This search looks for the biaxial strain in the (001) plane that gives MgSe (zinc blende) a volume per atom of 25.957 Å³, within 0.050 Å³. All runs use HSE06 in VASP. The available settings are -3, -1.5, 0, +1.5 and +3 %. No others can be run.

At 0 %, the first calculation gives 26.272 Å³. Current value: too high. Since stretching a crystal usually gives it more volume, the search moves toward -1.5 %. The run at -1.5 % gives 25.987 Å³. This is close enough. The search is complete after two runs.